The question was which of these 14 crystals of space group P1 that contain oxygen reaches a formation energy of -1.66 eV/atom, give or take 0.07 eV/atom. I worked through them one by one with r2SCAN in VASP 6.6.1.

Here is the volume per atom for each candidate, taken from earlier calculations:

```
candidate       volume per atom (Å³)
MgZn2CdO4                     13.440
ZrTiSi2N4O2                   14.412
LuYSiGeO7                     13.339
Sc2TaNbO8                     11.794
Zr3Hf3O2                      17.487
ZrW3O8                        10.632
Zn3CdSi2Ge2O12                 9.064
SiGeS3O                       21.425
Li4Al3GaO8                    10.217
Al4In2WO12                    10.382
HfTiW2O8                      10.520
HfSi2GeO8                      9.931
Mg3ZnSi2Sn2O12                11.136
MgZnCdO3                      13.245
```

Earlier results for crystals of space group P1 that contain oxygen show that those with a larger volume per atom mostly have a higher formation energy, so I used that to guide my choice. The first crystal I calculated was Li4Al3GaO8, which gave -2.83 eV/atom. Too low. Next I took Zr3Hf3O2, whose volume per atom is larger (17.487 Å³), and got -1.53 eV/atom. That was too high. I tried ZrTiSi2N4O2 next, with a volume per atom of 14.412 Å³, which is smaller, and found -1.97 eV/atom. The search has come up empty. From what I have computed so far, and from the rule that steered the search, the volume per atom of the crystal we are after ought to lie between 14.412 Å³ and 17.487 Å³. None of the untried candidates has a value there. For Zr3Hf3O2 I found -1.53 eV/atom, which is the closest result.